Which of 10 crystals of three elements has a transverse speed of sound of 2.407 km/s, within 0.090 km/s? I calculate the transverse speed of sound with PET-OMAD-S in UPET 0.3.1, one candidate at a time.

Earlier calculations provide the volume per atom for all candidates, as follows.

\begin{tabular}{lrr}
\hline
candidate & structure & volume per atom (Å³) \\
\hline
Al2GaP3 & P3m1 & 20.348 \\
GaIn5N6 & P31m & 14.763 \\
Na3PSe4 & I-43m & 23.630 \\
Ti2CuRu & P4mm & 14.045 \\
In2TeS & R-3m & 25.390 \\
YScCu2 & P4/mmm & 18.317 \\
AgPtRu3 & R3m & 14.305 \\
Mg3ZnO4 & Cm & 11.885 \\
CaPbS2 & P4/mmm & 24.240 \\
ZrGeO4 & Cmmm & 11.098 \\
\hline
\end{tabular}

Earlier results for crystals of three elements show that those with a larger volume per atom mostly have a smaller value of transverse speed of sound. I use this to choose the next candidate.

My first run is for Mg3ZnO4, and the result is 3.417 km/s. That is too high, so I take a crystal with a larger volume per atom next: YScCu2, whose volume per atom is 18.317 Å³. It gives 2.487 km/s. This crystal meets the target, and I end the search.